Which biaxial strain in the (001) plane yields the wanted Fermi velocity in ZrS (P4/nmm)

The goal is the biaxial strain in the (001) plane at which ZrS (P4/nmm) has a Fermi velocity of 5.06 ×10⁵ m/s, to within 0.04 ×10⁵ m/s. Each run uses LDA in VASP. The choice of setting is limited to -2.25, -1.5, -0.75 and 0 %.

The first run, at −2.25 %, gives 4.36 ×10⁵ m/s. The result is too low, and the first run sat at the edge of the range. So only one direction is left. Running −1.5 % gives 4.85 ×10⁵ m/s. The step helped but fell short. Continuing to 0 % gives 5.23 ×10⁵ m/s. The linear estimate from the last two runs is about −0.67 %. We take −0.75 %, the nearest available, and obtain 5.07 ×10⁵ m/s. The target is 5.06 ×10⁵ m/s, and this result lies within the tolerance. We stop here.

Here are all the runs, in the order they were done.

```
strain (%)  mean Fermi velocity (×10⁵ m/s)
−2.25                                 4.36
−1.5                                  4.85
0                                     5.23
−0.75                                 5.07
```